The question was which of 10 crystals that contain zinc would reach a band gap of 2.649 eV, to within 0.200 eV. To answer it, the band gap was calculated for one candidate after another with r2SCAN, using Quantum ESPRESSO 7.5. Before these calculations, all structures had been relaxed with PBE.

For all candidates, the mean atomic mass was already available, as shown in the table.

```
candidate   structure  mean atomic mass (u)
Ca3ZnF8          Cmmm                    28
ZnAl4CdO8       F-43m                    30
ZnF2           rutile                    34
Zn2NiPd        P4/mmm                    74
Mg3ZnO4         Pm-3m                    25
MgZn3S4          Pmm2                    44
MgZn3S4         P-43m                    44
ZnCuO2         P4/mmm                    40
MgZn2O3        P6_3mc                    34
Mg2Zn2HgO5        R3m                    46
```

For crystals that contain zinc, earlier results had shown that a higher mean atomic mass mostly went with a smaller band gap. The next candidate was chosen with this in mind.

The search began with Zn2NiPd. Its band gap came out as 0.000 eV.

The value was too low. The next candidate therefore had a lower mean atomic mass: Mg2Zn2HgO5, with 46 u, which gave 0.335 eV.

Because the result was too low, the search turned to a lower mean atomic mass. ZnAl4CdO8, with a mean atomic mass of 30 u, gave 3.616 eV.

To bring the value down, a candidate with a higher mean atomic mass was needed. The choice was ZnF2, at 34 u, and its result was 4.436 eV.

Contrary to the rule of thumb, the result for ZnF2 was further from the target. So the mean atomic mass was not all that counted, and I carried on with the search. Since the result was above the target, I moved to a higher mean atomic mass and took MgZn3S4 (Pmm2) (44 u). This gave 2.786 eV.

The result was within the tolerance, so this crystal was the one looked for.